Target: a density of 14.67 g/cm³ for Ti2W5 (Fmmm), within 0.01 g/cm³. Variable: strain along [100] under uniaxial stress. Method: EAM in LAMMPS 22 Jul 2025. Runs are available only at -1, 0, +1 and +2 %.

At 0 % the result is 14.73 g/cm³.

Current result: too high. Because stretching a crystal usually lowers its density, the search moves to +1 %. Result: 14.68 g/cm³.

The target is 14.67 g/cm³, and this result is within tolerance. The search ends after two runs.